A screen of crystals that contain oxygen by Young's modulus

The question here is which of 9 crystals that contain oxygen reaches a Young's modulus of 253.4 GPa, give or take 8.0 GPa. We calculated the Young's modulus one candidate at a time, using PBEsol in SIESTA.

The table below lists the formation energy of each candidate, taken from earlier calculations.

```
candidate   structure  formation energy (eV/atom)
Ba2SrO3         P-3m1                     -2.8380
Li3BiO4         I-42m                     -1.5269
MgZnO2          P-4m2                     -2.2025
ZnCdSeO    I2_12_12_1                     -0.8668
SnSiO4             Pc                     -2.0139
ScTaSi2O8       I-4m2                     -3.0638
Li3PO4          I-42m                     -2.4224
Cu3IO           Pm-3m                     -0.0812
LaAlPbO4         I4mm                     -2.7376
```

Among crystals that contain oxygen, earlier results show that a lower Young's modulus is mostly found where the formation energy is higher. This guided our choice. First we calculated SnSiO4: 56.3 GPa. That falls short of the target. Moving to a lower formation energy, we tried ScTaSi2O8 at -3.0638 eV/atom, which gives 286.7 GPa. Drawing a straight line through the two latest results, we expect the target near a formation energy of -2.9121 eV/atom. The closest remaining candidate is Ba2SrO3 at -2.8380 eV/atom, which gives 118.0 GPa. We made three runs in total and did not find the crystal we were after. From what we have seen so far, and following the rule that guided the search, its formation energy should be somewhere between -3.0638 eV/atom and -2.8380 eV/atom. Unfortunately, no candidate we have not tried yet lies between those two values. The best we managed was 286.7 GPa, for ScTaSi2O8.